Finding the biaxial strain in the (10-10) plane that gives ScB2 (P6/mmm) the wanted in-plane stress

At which biaxial strain in the (10-10) plane does ScB2 (P6/mmm) have an in-plane stress of -8.9 GPa? We accept a deviation of 0.8 GPa. The calculations use PBEsol in GPAW. Pick the setting from this list: -1.6, -0.8, +0.8 and +1.6 %. Other values cannot be run.

First we calculate at +1.6 %. This gives 7.7 GPa. With -0.8 % we get -4.3 GPa. We chose this setting because the last value was too high and more stretching needs more tensile stress. A straight line through the last two points crosses the target near -1.72 %. The closest setting we can run is -1.6 %. It gives -8.8 GPa. This is close enough to -8.9 GPa. We stop after three runs.